**Locating the share of Rb replaced by Cs that yields a desired longitudinal speed of sound for RbBr (rock salt)**

Using Quantum ESPRESSO with PBEsol, we search for the share of Rb replaced by Cs that brings the longitudinal speed of sound of RbBr (rock salt) to 2.59 km/s within 0.02 km/s. Calculations are available only at 0, 25, 50, 75 and 100 %.

At 25 %, the initial calculation yields 2.51 km/s. The value is too low. To learn which way to move, a second run at 50 % is made, giving 2.43 km/s. The wrong direction was taken, so the next run lies on the other side, at 0 %. It gives 2.60 km/s. No further adjustment is required, as this result meets the tolerance.